## Among crystals that contain indium: a crystal with a target effective hole mass

For 9 crystals that contain indium, an effective hole mass of 2.4 mₑ is sought, within 0.1 mₑ. One candidate at a time is calculated, using r2SCAN in the unnamed code.

Earlier calculations give the following values of band gap for the candidates.

| candidate | band gap (eV) |
|---|---|
| In2CdF4 (I4/mmm) | 2.698 |
| Al5InAs6 (Pmm2) | 1.606 |
| Al3InN4 (P3m1) | 1.858 |
| Y2Al2InN5 (R3m) | 1.063 |
| AlInCdO4 (R3m) | 1.562 |
| Ga3InSbAs3 (Cm) | 0.312 |
| GaInO3 (P6_3/mmc) | 2.221 |
| GaInS3 (R3c) | 0.827 |
| ScIn3N4 (P3m1) | 0.881 |

Earlier results for crystals that contain indium show that those with a larger band gap mostly have a larger effective hole mass. This is used to guide the choice. The first choice is GaInO3, with a result of 1.6 mₑ. Too low a value is found. Next comes In2CdF4, whose band gap is larger, at 2.698 eV. The result is 2.3 mₑ. The target of 2.4 mₑ is met by this crystal. The search stops here.